### What biaxial strain in the (001) plane gives Sr2MgCd3Bi2Sb2 (Cm) the wanted mean nearest-neighbour distance

Question: at which biaxial strain in the (001) plane does the mean nearest-neighbour distance of Sr2MgCd3Bi2Sb2 (Cm) reach 3.0285 Å, within 0.0020 Å? I answer it with HSE06 calculations in the unnamed code. Runs are possible at -1.6, -0.8, 0, +0.8 and +1.6 % only, so I have to work with those points.

Run 1, at 0 %, gives 3.0133 Å. The last result is too low, and stretching a crystal usually moves its atoms apart. I therefore chose +0.8 % as the next setting. Result: 3.0208 Å. Drawing a straight line through the last two results, I expect the target near +1.62 %. I run the closest setting, +1.6 %, and get 3.0276 Å. Close enough to 3.0285 Å. I stop the search after three runs.

For reference, here are all the runs, in the order I ran them.

| strain (%) | mean nearest-neighbour distance (Å) |
|---|---|
| 0 | 3.0133 |
| 0.8 | 3.0208 |
| 1.6 | 3.0276 |